The biaxial strain in the (100) plane required for a target mean nearest-neighbour distance in HfTi3N4 (C2/m)

We sought the biaxial strain in the (100) plane at which the mean nearest-neighbour distance of HfTi3N4 (C2/m) reaches 2.1294 Å within 0.0010 Å, using SevenNet-0 calculations in SevenNet 0.13.0. Calculations are available only at the following settings: -2.4, -1.2, 0, +1.2 and +2.4 %.

An initial calculation at 0 % yields 2.1248 Å. It is known that stretching a crystal usually moves its atoms apart. As the value so far was too low, the search moved to +1.2 %, where the result was 2.1298 Å. The result is within the tolerance, so no further runs were required.